We determine the biaxial strain in the (0001) plane at which the mean nearest-neighbour distance of Ga3PO7 (R3m) reaches 1.731 Å, within 0.001 Å, using PET-OMAD-S calculations in UPET. Calculations are available only at 0, +1, +2 and +3 %.

A first run at 0 % returns 1.721 Å. It is known that stretching a crystal usually moves its atoms apart. As the result was too low, the search moved to +2 % and obtained 1.731 Å. This result lies within the tolerance, which ends the search after two runs.